To identify a crystal with a Debye temperature of 181 K (tolerance 2 K) among 10 crystals that contain tellurium, rev-vdW-DF2 calculations were run in VASP 6.6.1 for one candidate at a time. The table below gives the volume per atom for each candidate, as obtained in previous calculations.

```
candidate         volume per atom (Å³)
Sb2TeSe2 (C2/m)                  29.01
Sn3Te2Se (P-3m1)                 30.57
Ge2TeSe (P4/mmm)                 24.73
Ge3Te2Se (P3m1)                  25.97
PbTe (rock salt)                 34.57
Pb2TeSe (P4/mmm)                 32.12
HfTe2 (Pa-3)                     29.45
KNaAl2Te4 (I422)                 30.30
TiTe2 (Pa-3)                     26.34
Sn2TeSe (P4/mmm)                 29.95
```

Candidates were selected using the trend found earlier for crystals that contain tellurium: a larger volume per atom mostly came with a lower Debye temperature. The search began with Sn2TeSe, which gave 226 K. Since the value exceeded the target, the next candidate had a larger volume per atom. This was PbTe (34.57 Å³), which gave 180 K. This crystal was therefore the one sought, and the search ended.